### Screening point defects in crystals that contain germanium by their substitution energy

The task is to find, among 12 point defects in crystals that contain germanium, a crystal with a substitution energy of −3.11 eV, give or take 0.20 eV. Calculations with MACE-MPA-0, carried out in MACE, are made for one candidate after another.

Before the search begins, it helps to recall the change in volume per atom of each candidate, which earlier calculations have already provided. These values are given in the following table.

<table>
<tr><th>candidate</th><th>crystal structure</th><th>defect</th><th>change in volume (%)</th></tr>
<tr><td>ZnGeN2</td><td>Pna2_1</td><td>Au-doped, cell of 32 atoms</td><td>1.50</td></tr>
<tr><td>LaPd2Ge2</td><td>I4/mmm</td><td>Sr-doped, cell of 25 atoms</td><td>0.54</td></tr>
<tr><td>Si2GeC</td><td>Pmn2_1</td><td>Ga-doped, cell of 32 atoms</td><td>0.21</td></tr>
<tr><td>Sc3GeN2</td><td>P6_3/mmc</td><td>As-doped, cell of 36 atoms</td><td>3.67</td></tr>
<tr><td>Cu2GeS3</td><td>Imm2</td><td>O-doped, cell of 30 atoms</td><td>−0.45</td></tr>
<tr><td>Ti2Zn3Ge3</td><td>C2/m</td><td>Ga-doped, cell of 24 atoms</td><td>0.26</td></tr>
<tr><td>Co2NiSiGe</td><td>P-6m2</td><td>Cu-doped, +1.5% biaxial strain in the (0001) plane, cell of 30 atoms</td><td>0.46</td></tr>
<tr><td>CaGe2</td><td>CdI2 type</td><td>Cd-doped, cell of 27 atoms</td><td>−0.16</td></tr>
<tr><td>ZnGeAs2</td><td>I-42d</td><td>S-doped, cell of 32 atoms</td><td>−0.30</td></tr>
<tr><td>Si2GeN4</td><td>Imma</td><td>S-doped, cell of 28 atoms</td><td>5.16</td></tr>
<tr><td>SiGeSn2O8</td><td>P2</td><td>Al-doped, cell of 48 atoms</td><td>−0.75</td></tr>
<tr><td>Sc2Au2GeSn</td><td>P-4m2</td><td>Zr-doped, cell of 24 atoms</td><td>0.21</td></tr>
</table>

Earlier results for point defects in crystals that contain germanium show that those with a larger change in volume per atom mostly have a higher substitution energy as well. This trend guides the choice of which candidate to try next. Our first calculation is for Au-doped ZnGeN2, and it returns a substitution energy of 3.48 eV. Since the value lies above the target, we turn to a crystal with a smaller change in volume per atom, namely Al-doped SiGeSn2O8 with −0.75 %, and obtain −2.97 eV. With that, the search is over, since this crystal matches the target within the tolerance after two runs.